### Finding a crystal with a chosen Debye temperature among crystals of space group P-6m2

We want to find, among 8 crystals of space group P-6m2, a crystal with a Debye temperature of 680.96 K, allowing 20.00 K either way. The Debye temperature is calculated one candidate after another with PBEsol in VASP.

Earlier calculations give the mean nearest-neighbour distance of each candidate, as listed in the table below.

```
candidate  mean nearest-neighbour distance (Å)
TaNbN2                                   2.194
Sr2Au2AsP                                2.776
Zr2Mo3N5                                 2.186
TaMoN2                                   2.173
NiPtRu2                                  2.563
W3Mo2C5                                  2.188
NaLiB2C2                                 1.897
Cu3Ag3Sn2                                2.770
```

For crystals of space group P-6m2, earlier results indicate that mean nearest-neighbour distance and Debye temperature mostly run against each other. A larger mean nearest-neighbour distance tends to mean a smaller value of Debye temperature, and we let this steer the search.

1. Beginning with NiPtRu2, we find 387.15 K.
2. Since the result is too low, we choose TaNbN2, whose mean nearest-neighbour distance of 2.194 Å is smaller. The calculation gives 679.85 K.

The result meets the condition, so this is the crystal sought, found after two runs.